The search varies the share of Si replaced by Ge until the shear modulus of Si (diamond) matches 59.77 GPa within 0.80 GPa, using PBEsol in GPAW. Only the settings 0, 37.5, 50, 87.5 and 100 % are available for this search.

The search begins at 0 %, which yields 61.20 GPa. The first result, from a setting at the end of the range, lies above the target. The remaining settings all lie on one side, and the search picks 37.5 % from them. This run returns 57.30 GPa. Between the neighbouring settings 0 % and 37.5 % the result passes 59.77 GPa, yet neither setting reaches the tolerance. The search reports 0 % as the closest, with 61.20 GPa, and estimates from a straight line that the target lies at about 14 %.